Calculations with PBEsol in VASP were run for Bi2SeO2 (I4/mmm) to find the strain along [001] under uniaxial stress giving a volume per atom of 18.07 Å³, within 0.01 Å³. Calculations were possible only at -2.4, -1.6, -0.8 and 0 %, so the search was restricted to these settings.

At 0 %, the first calculation gave 18.23 Å³. The result was too high, and it is known that stretching a crystal usually gives it more volume. The search therefore moved to -0.8 %, which gave 18.15 Å³. Drawing a straight line through the last two results gave about -1.60 % for the target. The run at -1.6 %, the nearest possible setting, gave 18.06 Å³. This was close enough to the target, and we stopped the search at that point.